Among 11 crystals that contain silicon, we looked for a formation energy of -0.85 eV/atom, within 0.10 eV/atom. The formation energy was computed with PBEsol in VASP 6.6.1 for one candidate at a time. The candidates and their volume per atom, taken from earlier calculations, are given below.

<table>
<tr><th>candidate</th><th>structure</th><th>volume per atom (Å³)</th></tr>
<tr><td>Si4Ge3Sn</td><td>Pm</td><td>22.51</td></tr>
<tr><td>Ag3Pt3Si2</td><td>Pmmm</td><td>15.10</td></tr>
<tr><td>HfCoIrSi2</td><td>Cmme</td><td>14.13</td></tr>
<tr><td>Sc2CuSiN4</td><td>P-6m2</td><td>11.46</td></tr>
<tr><td>Si3GeO8</td><td>Cmmm</td><td>8.24</td></tr>
<tr><td>BeAl2SiN4</td><td>I-42m</td><td>9.43</td></tr>
<tr><td>LaLuSi2O7</td><td>C2</td><td>13.38</td></tr>
<tr><td>Si3Bi5</td><td>Pm-3m</td><td>27.10</td></tr>
<tr><td>Si7GeSnC3</td><td>Cm</td><td>15.14</td></tr>
<tr><td>Hf2Si3Ge</td><td>C2</td><td>16.10</td></tr>
<tr><td>SiGe4Sn5</td><td>Cm</td><td>28.02</td></tr>
</table>

The choice of candidates followed a trend from earlier results for crystals that contain silicon. In these, the volume per atom and the formation energy mostly rise together. We began with Si3Bi5, which gives 0.39 eV/atom. The result exceeds the target. Si4Ge3Sn, with its smaller volume per atom of 22.51 Å³, gives 0.07 eV/atom. A linear estimate places the target near a volume per atom of 9.31 Å³. The closest remaining candidate is BeAl2SiN4, with 9.43 Å³, which gives -1.40 eV/atom. The linear estimate for the volume per atom is 14.32 Å³. Among those left, HfCoIrSi2 is closest, at 14.13 Å³. Its value is -0.86 eV/atom. HfCoIrSi2 gives -0.86 eV/atom, which meets the target of -0.85 eV/atom. In total we made four runs.